Among 11 crystals that contain lutetium, one is sought whose elastic constant C33 lies within 8.00 GPa of 135.47 GPa. Each candidate is calculated in turn with PET-OMat-S in UPET.

For each candidate, the mean nearest-neighbour distance is already available from previous calculations, as follows.

| candidate | mean nearest-neighbour distance (Å) |
|---|---|
| LuMnIn2Ni4 (R-3m) | 2.60 |
| LuScAl2O6 (P-3m1) | 1.93 |
| Lu2Pd2Si (P4/mbm) | 2.74 |
| LuCu5 (P6/mmm) | 2.55 |
| TbLuTe2 (R-3m) | 3.04 |
| LuSc2N3 (P-3m1) | 2.29 |
| LuCoNiO4 (R3m) | 1.98 |
| Lu2BiSb (R-3m) | 3.07 |
| Lu3Te3N (P-62m) | 2.53 |
| LuGa2Ni2 (I4/mmm) | 2.50 |
| Lu2FeRuSi2 (P-4m2) | 2.55 |

Within crystals that contain lutetium, the mean nearest-neighbour distance and the elastic constant C33 have so far tended to move in opposite directions, those with a larger mean nearest-neighbour distance mostly having a lower elastic constant C33. This informs the selection.

The first candidate is LuGa2Ni2, and its elastic constant C33 comes out at 157.17 GPa. Above target. Next: LuMnIn2Ni4, larger mean nearest-neighbour distance (2.60 Å). Result: 154.24 GPa. Too high. Moving to a larger mean nearest-neighbour distance, the search takes Lu2Pd2Si, whose mean nearest-neighbour distance is 2.74 Å, and obtains 126.24 GPa. No crystal was found to meet the target of 135.47 GPa. According to the rule governing the search and the values obtained so far, the required mean nearest-neighbour distance lies between 2.60 Å and 2.74 Å, and none of the untried candidates lies within that span. Closest recorded value: 126.24 GPa, for Lu2Pd2Si.